The task is to find which of 9 crystals of three elements reaches an energy of the first bright exciton of 6.3 eV ±0.1 eV. Candidates are run one by one with G0W0+BSE in VASP. The crystal structures used here were relaxed with r2SCAN first.

Previous calculations provide the refractive index at 589 nm with excitons for each candidate, listed below.

| candidate | refractive index at 589 nm, with excitons |
|---|---|
| BaTiF6 (R-3m) | 1.61 |
| RbReO4 (I4_1/a) | 1.66 |
| ZrSnS4 (I-4) | 2.45 |
| LiTaO3 (R3c) | 2.26 |
| Ge4PbO9 (C2) | 2.05 |
| Ti3GeO8 (P-4m2) | 1.73 |
| HfZnO3 (R-3) | 2.10 |
| HfSnS4 (I-4) | 2.38 |
| CdTiO3 (R3c) | 2.40 |

Going by past results for crystals of three elements, those with a higher refractive index at 589 nm with excitons mostly show a lower energy of the first bright exciton, and the candidate is chosen accordingly.

First up: ZrSnS4, giving 2.9 eV. Fell short. Next, BaTiF6, whose refractive index at 589 nm with excitons is lower at 1.61, gives 6.3 eV. This crystal fits, so the search stops.